## Finding the share of O replaced by Se that gives MgO (rock salt) a chosen mean nearest-neighbour distance

For MgO (rock salt) I look for the share of O replaced by Se at which the mean nearest-neighbour distance comes to 2.6799 Å, within 0.0300 Å, using LDA calculations in Quantum ESPRESSO. Runs are possible at 0, 25, 75 and 100 %, and at no other settings.

My first calculation is at 0 %. It gives 2.0818 Å. Since the first run sat at the edge of the range and fell short, I can only move in one direction. I take 25 % and obtain 2.2969 Å.

A straight line through the last two runs reaches the target at about 70 %. The nearest setting available is 75 %, which gives 2.5910 Å. The linear estimate from the last two runs is about 90 %. The nearest setting I can use is 100 %, and there I obtain 2.6963 Å. This is near enough to 2.6799 Å, and the search is finished.